Calculations with r2SCAN in the unnamed code, made for one candidate at a time, are used to identify which of 13 crystals that contain germanium has a density of 5.50 g/cm³, within 0.40 g/cm³. Listed below is the mean atomic mass of each candidate, known before the search.

<table>
<tr><th>candidate</th><th>structure</th><th>mean atomic mass (u)</th></tr>
<tr><td>Co2Ni2SiGe3</td><td>Pm</td><td>60.15</td></tr>
<tr><td>Si6GeSn</td><td>Cm</td><td>44.98</td></tr>
<tr><td>ScGe</td><td>Cmcm</td><td>58.79</td></tr>
<tr><td>Ir5Si3Ge2</td><td>P4/mmm</td><td>119.06</td></tr>
<tr><td>Pd3Pt3SiGe2</td><td>Pm</td><td>119.76</td></tr>
<tr><td>ZnNi2Ge</td><td>Heusler</td><td>63.85</td></tr>
<tr><td>Pt6SiGe2</td><td>P-6</td><td>149.31</td></tr>
<tr><td>ZrGeO4</td><td>P2_1/c</td><td>37.98</td></tr>
<tr><td>SiGe</td><td>Cm</td><td>50.36</td></tr>
<tr><td>SiGe3O8</td><td>C2</td><td>31.16</td></tr>
<tr><td>GeSn3Te4</td><td>R3m</td><td>117.39</td></tr>
<tr><td>Mg2TiGeO6</td><td>R3</td><td>26.51</td></tr>
<tr><td>Si3GeC4</td><td>Cm</td><td>25.62</td></tr>
</table>

Among crystals that contain germanium, a higher mean atomic mass has mostly gone with a higher density in earlier results. The choice of candidate follows this.

The search starts with Co2Ni2SiGe3, whose density is found to be 7.84 g/cm³.

Since the result exceeds the target, the next candidate is ZrGeO4, with a lower mean atomic mass of 37.98 u. Its result is 5.74 g/cm³.

The result matches the target of 5.50 g/cm³ within the tolerance, so this is the crystal that was looked for.